## Selecting one of the crystals of space group R-3m by its transverse speed of sound

The task is to find, among 9 crystals of space group R-3m, one with a transverse speed of sound of 2.796 km/s ± 0.080 km/s. Candidates are calculated one by one with PET-MAD-S 1.6 in UPET.

The candidates and their mean nearest-neighbour distances from earlier calculations are listed in the table.

```
candidate   mean nearest-neighbour distance (Å)
NaAgF2                                    2.327
CsRbCl2                                   3.365
Mg3ZnSe4                                  2.710
Zn6AsP3                                   2.452
Ba4CdHgSn2                                3.642
ZrNb3N4                                   2.224
ScInTe2                                   3.049
Zr3Ge3N8                                  2.050
Al2CS                                     2.200
```

Earlier results for crystals of space group R-3m show that a larger mean nearest-neighbour distance mostly goes with a lower transverse speed of sound. This guides the choice among the candidates. The first calculation, for CsRbCl2, gives 1.618 km/s. The result lies below the target. Next is ScInTe2, with a smaller mean nearest-neighbour distance of 3.049 Å. It gives 2.088 km/s. A straight line through the last two results puts the target at a mean nearest-neighbour distance of about 2.573 Å. Of the candidates left, Zn6AsP3 is closest, at 2.452 Å. It gives 2.773 km/s. This crystal meets the target of 2.796 km/s. The search stops here.